Task: find the biaxial strain in the (001) plane that brings the volume per atom of AlN (rock salt) to 8.32 Å³ (tolerance 0.01 Å³). Method: PBE, program: VASP 6.6.1. Runs can be carried out at -3, -2, -1 and 0 % and at no other setting.

The search begins at 0 %, where the value is 8.42 Å³. The value so far is too high. Since stretching a crystal usually gives it more volume, the next run uses −1 %. It gives 8.32 Å³. The deviation from the target 8.32 Å³ is within the tolerance. The search ends here.